Goal: a density of 6.626 g/cm³ (within 0.400 g/cm³) for TaC (rock salt), to be reached by adjusting the share of Ta replaced by Zr. All runs used MACE-MPA-0 in MACE 0.3.16. The runs were limited to 0, 25, 50, 75 and 100 %. No other settings were possible.

Started at 50 %. Result: 10.203 g/cm³. Too high. With only one point the direction was not known, so a second run followed at 0 %, giving 14.352 g/cm³.

The last two results, joined by a straight line, put the target near 93 %. The next run was at 100 %, the closest available, and gave 6.483 g/cm³. Target reached at 100 % with 6.483 g/cm³, after three runs.